# Target electron affinity for CaMg2Sb2 (P-3m1): search over the thickness of a film with (10-11) faces

Calculations with HSE06 in VASP are used to find at which thickness of a film with (10-11) faces the electron affinity of CaMg2Sb2 (P-3m1) comes to 3.74 eV, within 0.01 eV. All structures had first been relaxed using r2SCAN. Calculations can be done at 7.1, 10.6, 14.2 and 17.7 Å only.

At 10.6 Å, the first run gives 3.66 eV. This lies below the target. A second setting, 14.2 Å, is tried to find the direction. The result is 3.74 eV. The target is met within the tolerance, and the search is complete.